Here we search 11 crystals of four elements for an elastic constant C33 of 522.9 GPa, allowing 20.0 GPa. The calculations use PET-MAD-S 1.6 in UPET and treat one candidate at a time.

Before starting, it helps to recall the volume per atom of the candidates, known from earlier calculations:

```
candidate   structure  volume per atom (Å³)
Ca2Y2Bi2C       P-6m2                30.164
Mg2InAgSe4      I-42m                27.088
Y2MgGeS6        P-6m2                23.509
Nb3Mo3C2N4      P-3m1                10.710
La2MgTlAg4     P4/mmm                23.772
CaSnNCl           R3m                21.546
Al2BAsP2         P3m1                18.318
Zn2SnPCl3      P4/mmm                21.923
KSr2AsBr2       P-6m2                34.017
CdPbTeSe         P3m1                37.680
Ti3Al2WC2        P3m1                13.613
```

In earlier results for crystals of four elements, crystals whose volume per atom is larger mostly have an elastic constant C33 that is lower. This gives us a reasonable order in which to try the candidates.

The first candidate is Mg2InAgSe4, and its elastic constant C33 comes out as 57.7 GPa. We are below the target, and a crystal with a smaller volume per atom comes next: Nb3Mo3C2N4, at 10.710 Å³. Its result is 558.7 GPa. A linear estimate gives a volume per atom of about 11.880 Å³. Among the remaining candidates, Ti3Al2WC2 comes closest at 13.613 Å³. It gives 280.0 GPa. So the search ends without a match. Taking the results so far together with the rule that guided the search, the crystal we want should have a volume per atom between 10.710 Å³ and 13.613 Å³, yet none of the candidates we have not tried falls in that range. The closest we came was Nb3Mo3C2N4, at 558.7 GPa.